Out of 13 crystals that contain lead, I want one whose minimum direct gap comes to 3.93 eV within 0.10 eV. The calculations use r2SCAN in VASP, and I do them for one candidate at a time. The geometries come from an earlier relaxation with PBE. The mean atomic mass of each candidate is known in advance, as listed here.

| candidate | mean atomic mass (u) |
|---|---|
| CdPbTe2 (R3m) | 143.70 |
| TaPb2BiO6 (Pmm2) | 90.03 |
| Pb3TeSeS (Imm2) | 143.37 |
| CsPbI2Cl (Pmmm) | 125.87 |
| Cs2PbCl6 (Fm-3m) | 76.19 |
| PbIBr (P4/nmm) | 138.00 |
| HfAl2PbO6 (Imm2) | 53.56 |
| ScTaPb2O6 (Pmm2) | 73.63 |
| CsSnPbBr5 (Fmmm) | 107.29 |
| SrZrHfPbO6 (I-4) | 66.05 |
| CaZrTiPbO6 (F-43m) | 48.24 |
| GaPb3PO7 (P6_3mc) | 69.52 |
| CsPbBr3 (cubic perovskite) | 115.96 |

Earlier results for crystals that contain lead show that those with a higher mean atomic mass mostly have a smaller minimum direct gap. This relation guides the choice among the candidates. First run: CsPbBr3, giving 2.18 eV. The value lies below the target, which points to a lower mean atomic mass. The next candidate is HfAl2PbO6, with 53.56 u, and it yields 3.84 eV. That is within tolerance of the target, so this is the crystal the search was for.